Notes on biaxial strain in the (001) plane and the target maximum zone-centre phonon frequency without LO shift of Al2PtRh (P4/mmm)

The maximum zone-centre phonon frequency without LO shift of Al2PtRh (P4/mmm) should come to 384.64 cm⁻¹ (tolerance 0.50 cm⁻¹). The biaxial strain in the (001) plane is varied, and each setting is calculated with PET-MAD-S 1.6 in UPET. Calculations are limited to -2.25, -1.5, -0.75 and 0 %.

Run 1, at 0 %, yields 394.53 cm⁻¹. With the first run at the end of the range and the result too high, the search can only go one way. −1.5 % comes next and gives 390.05 cm⁻¹. Moving further in the same direction, to −2.25 %, gives 384.98 cm⁻¹. Done after three runs. The setting −2.25 % gives 384.98 cm⁻¹.